Search over thickness of a film with (100) faces for a target surface energy in LiSiNO (Pca2_1)

We search for the thickness of a film with (100) faces at which the surface energy of LiSiNO (Pca2_1) reaches 1.517 J/m² within 0.001 J/m², computing each run with PBE in the unnamed code. The setup permits runs at 5.2, 7.9, 10.5 and 13.1 Å. No intermediate or further settings enter the calculation.

We begin with a run at 5.2 Å. It gives 1.302 J/m². With the first setting at the edge of the range and its value too low, the search has only one direction to go. It proceeds to 7.9 Å, which gives 1.506 J/m².

The direction is right and the step too small. We run next at 13.1 Å, which yields 1.520 J/m². Since the results at 7.9 Å and 13.1 Å bracket the target, we choose 10.5 Å, which lies in between, and obtain 1.518 J/m². This lies within the tolerance, and the search ends after four runs.